Calculations with rigid-ion Morse in LAMMPS 22 Jul 2025 were performed for one candidate at a time, in order to identify among 13 crystals with the cubic perovskite structure one whose Debye temperature is 759 K, within 10 K.

The candidates are listed below together with their mean nearest-neighbour distance, as determined in earlier calculations.

| candidate | mean nearest-neighbour distance (Å) |
|---|---|
| CaSnO3 | 2.17 |
| SrZrO3 | 2.25 |
| BaSnO3 | 2.23 |
| MgTiO3 | 2.06 |
| SrTiO3 | 2.12 |
| CaGeO3 | 2.03 |
| ScAlO3 | 1.99 |
| BaGeO3 | 2.12 |
| BaZrO3 | 2.27 |
| BaTiO3 | 2.17 |
| BaSiO3 | 2.08 |
| SrSnO3 | 2.20 |
| SrGeO3 | 2.07 |

Earlier results for crystals with the cubic perovskite structure show that those with a larger mean nearest-neighbour distance mostly have a lower Debye temperature. This relation was used to guide the choice of candidates.

The calculation for BaSnO3, taken first, gave 491 K.

Too low a result led to the choice of a crystal with a smaller mean nearest-neighbour distance, namely CaGeO3 (2.03 Å), which yielded 748 K.

A straight line through the last two results indicates a mean nearest-neighbour distance near 2.02 Å. Among those left, ScAlO3 (1.99 Å) is nearest and gave 805 K.

A mean nearest-neighbour distance between 1.99 Å and 2.03 Å was indicated for the wanted crystal by the results obtained so far and by the rule that guided the search. No remaining candidate has a mean nearest-neighbour distance within that range, and the search was concluded with no crystal found after three runs. The closest value among the crystals examined was 748 K, for CaGeO3.